It is asked which of 12 crystals of three elements has a Debye temperature of 281 K, within 20 K. The Debye temperature is calculated with PET-OMAD-S+D3(BJ) in UPET 0.3.1 for one candidate at a time.

The volume per atom of each candidate is known from earlier calculations and is listed in the table below.

| candidate | volume per atom (Å³) |
|---|---|
| InPS4 (I-4) | 22.11 |
| B2AsN (P-4m2) | 9.33 |
| Ga5In2P7 (R3m) | 20.98 |
| Hf3Si3N8 (P-6) | 13.15 |
| AlGa2Sb3 (I-4m2) | 27.74 |
| ZnBeS2 (Pmc2_1) | 16.09 |
| TaNb3P4 (Cc) | 15.01 |
| Ga5In3N8 (P3m1) | 12.66 |
| ZnCdTe2 (P3m1) | 29.89 |
| LaOF (half-Heusler) | 15.79 |
| InCuTe2 (I-42d) | 28.64 |
| HfSiC2 (P6_3mc) | 12.80 |

For crystals of three elements, a larger volume per atom has mostly been found to go with a lower Debye temperature in earlier results, and the choice of the next candidate is guided accordingly.

The search begins with LaOF, and its Debye temperature is found to be 674 K. A crystal with a larger volume per atom is needed because the last value is too high. The choice falls on ZnCdTe2 (volume per atom 29.89 Å³), which gives 185 K. A straight line through the last two points meets the target at a volume per atom of about 27.12 Å³. The candidate nearest to this among those left is AlGa2Sb3 (27.74 Å³), which gives 248 K. This result is too low, so a crystal with a smaller volume per atom is taken next: Ga5In2P7, with a volume per atom of 20.98 Å³. It gives 351 K. This result is too high, so a crystal with a larger volume per atom is taken next: InPS4, with a volume per atom of 22.11 Å³. It gives 275 K. With this, the crystal that was sought has been found.